### Matching a required density within a set of crystals of space group P4/nmm

Which of 10 crystals of space group P4/nmm reaches a density of 6.517 g/cm³, within 0.100 g/cm³, is settled by calculation. With PBEsol in VASP 6.6.1, the candidates are treated one at a time.

What we know in advance is the mean atomic mass of each candidate, shown in the table below.

| candidate | mean atomic mass (u) |
|---|---|
| PdRuGe | 93.37 |
| LuFePO | 69.45 |
| GaAlN2 | 31.18 |
| WO3 | 57.96 |
| BaNiS2 | 65.04 |
| TaAlN | 73.98 |
| LaZnSbO | 85.51 |
| BaZrN2 | 64.14 |
| TiNbN2 | 42.20 |
| LiLaBi2 | 140.95 |

Within crystals of space group P4/nmm, earlier results show a higher mean atomic mass mostly paired with a higher density, and this is what guides the choice here.

For TaAlN, the first candidate, the calculation gives a density of 9.463 g/cm³. This is too high, so the next candidate should have a lower mean atomic mass: GaAlN2, with a mean atomic mass of 31.18 u. It gives 5.841 g/cm³. The two latest results, taken on a straight line, point to a mean atomic mass of roughly 39.17 u. We choose TiNbN2, whose mean atomic mass of 42.20 u is the nearest remaining, and obtain 7.049 g/cm³. At this point the search ends without a match. The results so far, together with the rule that guided the search, indicate that the crystal we want should have a mean atomic mass between 31.18 u and 42.20 u. None of the untried candidates falls in that range. The closest result came from TiNbN2, at 7.049 g/cm³.